# A search among crystals of space group P3m1 that contain sulfur for a chosen lattice thermal conductivity at 300 K

The task is to identify, from 8 crystals of space group P3m1 that contain sulfur, a crystal whose lattice thermal conductivity at 300 K equals 8.4 W/(m K) within 0.3 W/(m K). I proceed candidate by candidate, calculating the lattice thermal conductivity at 300 K with PET-OMAD-S in UPET 0.3.1. From earlier calculations, the transverse speed of sound of each candidate is already known. I list these values in the following table.

```
candidate   transverse speed of sound (km/s)
MgCdSeS                                1.873
CdHgS2                                 1.541
Zn3CdSeS3                              2.375
Zn3CdSe2S2                             2.245
Zn3HgSe2S2                             2.064
ZnBeS2                                 3.643
Zn6Te3Se2S                             2.160
MgBeCdS3                               2.468
```

Among crystals of space group P3m1 that contain sulfur, a higher transverse speed of sound has mostly gone together with a higher lattice thermal conductivity at 300 K in earlier results, and I let this guide my choice.

A first calculation, for Zn6Te3Se2S, gives 7.1 W/(m K). As the value is too low, I went on to Zn3CdSe2S2, whose transverse speed of sound of 2.245 km/s is higher. The calculation gives 8.3 W/(m K). This is the crystal I was looking for, so the search ends here, after two runs.